This study seeks the biaxial strain in the (0001) plane that brings the in-plane stress of ScInN2 (R-3m) to 9.00 GPa, within 1.00 GPa, by means of PET-OMAD-S calculations with UPET. Runs could be performed exclusively at -2.4, -1.2, +1.2 and +2.4 %, and no intermediate settings were considered.

The search starts at -1.2 % and returns -5.28 GPa. The value obtained so far is too low. Since more stretching needs more tensile stress, the next run used +1.2 %, which gave 4.75 GPa. A straight line through the last two runs reaches the target at approximately +2.2 %. The nearest available setting, +2.4 %, gives 9.40 GPa. This value lies within the tolerance, and the search therefore ends after three runs.